This search aims to identify, among 13 crystals that contain barium, one whose formation energy equals −2.68 eV/atom within 0.10 eV/atom. The formation energy of each candidate is computed individually with PBEsol in GPAW 26.7.0.

Values of the volume per atom from earlier calculations are available for all candidates and are collected below.

```
candidate,structure,volume per atom (Å³)
Ba2TiSnO6,Amm2,13.5
Ba3SnS4,Pm-3m,30.2
BaTiO3,P4mm,12.8
Ba2NbSbS6,P-3m1,25.8
Ba2SnS3,P-3m1,29.3
BaSn2P2,I4/mmm,27.3
BaPbO3,I4/mcm,15.6
BaCuCl2F2,R-3m,22.7
Ba2Ag2CS,P-6m2,23.0
BaZr2SnO6,Pmm2,14.5
Ba2AsPBr2,Pc,32.3
Ba2ZrNbO6,P4/mmm,14.1
BaHfP2O8,P-3m1,15.1
```

Earlier results show a trend for crystals that contain barium: those with a larger volume per atom mostly have a higher formation energy. Candidates are chosen with this in mind. Beginning with BaCuCl2F2, the calculation yields a formation energy of −1.70 eV/atom. The result lies above the target. Moving to a smaller volume per atom, the next candidate is BaPbO3 (15.6 Å³), which gives −1.78 eV/atom. As the value is too high, a candidate with a smaller volume per atom is selected, namely Ba2TiSnO6, with 13.5 Å³. Its result is −2.74 eV/atom. The result matches the target of −2.68 eV/atom within the tolerance, so this crystal is the one sought, found after three runs.